We sought the biaxial strain in the (0001) plane at which the minimum direct gap of AlGa5P6 (P3m1) reaches 1.13 eV, within 0.02 eV, using AM05 calculations in Quantum ESPRESSO 7.5. Structural relaxation was carried out earlier with a separate method, PBE. Calculations are available only at -1, -0.5, 0, +0.5 and +1 %.

A first calculation at 0 % yielded 1.29 eV. Since one run alone gives no direction and the value was too high, a second run followed at +0.5 %. It yielded 1.21 eV. From the last two runs, a linear estimate puts the target at about +1.00 %. The run at the nearest setting, +1 %, yielded 1.13 eV. This lies within the tolerance of the target value. No further runs are needed.